The question here is which of 10 crystals of space group P-62m has a density of 8.7 g/cm³, within 0.2 g/cm³. We calculate the density for one candidate at a time, using MACE-MPA-0 in MACE. For every candidate we already know the mean atomic mass, as listed below.

| candidate | mean atomic mass (u) |
|---|---|
| ZrWSi | 101.05 |
| ZrRuP | 74.42 |
| Ta2VN3 | 75.81 |
| ZrMoP | 72.72 |
| MnPdGe | 78.00 |
| Ni6Sn2P | 68.95 |
| PbBi5 | 208.68 |
| HfRuP | 103.51 |
| TiCoGe | 59.81 |
| TiRuP | 59.97 |

Among crystals of space group P-62m, a higher mean atomic mass mostly goes with a higher density, according to earlier results. This guided which candidate to try next.

The search begins with Ta2VN3. Its density is 11.7 g/cm³. The result is above the target. We therefore pick TiCoGe, whose mean atomic mass is lower at 59.81 u, and obtain 7.2 g/cm³. The next candidate is chosen with a straight line through the last two results, which meets the target at a mean atomic mass of about 65.14 u. This is closest to Ni6Sn2P (68.95 u), which gives 8.6 g/cm³. This crystal is the one the search was after. Finding it took three runs in total.